Formation energy of crystals that contain indium: selection of a candidate

The aim is to find which of 12 crystals that contain indium has a formation energy of -0.4156 eV/atom, within 0.0600 eV/atom. The formation energy is calculated for one candidate at a time with r2SCAN in the unnamed plane-wave code. For each candidate, the mean nearest-neighbour distance is already known from earlier calculations and is shown in the table.

| candidate | mean nearest-neighbour distance (Å) |
|---|---|
| Li3InCo2O6 (C2/m) | 1.971 |
| Ga3InSb4 (P3m1) | 2.682 |
| In2AsP (R3m) | 2.581 |
| AlIn5N6 (Pmm2) | 2.069 |
| In2Ni3Sn (P-6m2) | 2.614 |
| ZnIn2SnO6 (P-6m2) | 2.035 |
| InAgSe2 (R-3m) | 2.805 |
| MgInAgSe3 (Cm) | 2.576 |
| InMoO4 (Cmmm) | 1.978 |
| InSb2BrO4 (P4/mmm) | 2.325 |
| In2Cd5Ag (I4/mmm) | 3.140 |
| Al5InN6 (P3m1) | 1.903 |

Earlier results for crystals that contain indium show that those with a larger mean nearest-neighbour distance mostly have a higher formation energy. This was used to guide the choice.

The first candidate is In2Ni3Sn, with a formation energy of -0.2408 eV/atom. The value exceeds the target. Next is MgInAgSe3, whose mean nearest-neighbour distance is smaller, at 2.576 Å. The result is -0.8291 eV/atom. The value is under the target. Next is In2AsP, whose mean nearest-neighbour distance is larger, at 2.581 Å. The result is -0.3795 eV/atom. Since the result agrees with -0.4156 eV/atom, this crystal is the one that was looked for.